Objective: find the biaxial strain in the (001) plane at which the effective electron mass of Sc3TaO7 (C222_1) reaches 1.37 mₑ, within 0.01 mₑ. Method: revTPSS calculations in VASP 6.6.1. Structural relaxation was done separately, with PBE, prior to these calculations. Runs are available only at the following settings: -2, -1, 0, +1 and +2 %.

Run 1 at +1 %: 1.48 mₑ. With the value too high and no direction yet known, the next setting is 0 %. Result: 1.41 mₑ. By a linear estimate, the target lies at about -0.6 %. Running at the nearest available setting, -1 %, gives 1.37 mₑ. The target of 1.37 mₑ is met within tolerance, and the search stops here.

The table below lists every run described above, in order of execution.

| strain (%) | electron mass (mₑ) |
|---|---|
| 1 | 1.48 |
| 0 | 1.41 |
| -1 | 1.37 |